Tuning the mean nearest-neighbour distance of Y2Se2S (P-6m2) by biaxial strain in the (0001) plane

Target: mean nearest-neighbour distance of Y2Se2S (P-6m2) at 2.756 Å ± 0.003 Å. Variable: biaxial strain in the (0001) plane. Method PBEsol, program VASP 6.6.1. Runs are available only at -1, 0, +1 and +2 %.

Start at 0 %. Result: 2.738 Å. The result is too low, and stretching a crystal usually moves its atoms apart. That points to +2 %, which was run next and gives 2.764 Å.

A line through the last two results gives about +1.4 %. Nearest setting is +1 %, result 2.751 Å. No setting meets the tolerance. +1 % and +2 % are neighbouring settings and the target of 2.756 Å lies between their results, but neither is close enough. Closest: +1 %, at 2.751 Å. Linear interpolation between the two reaches the target at about +1.4 %.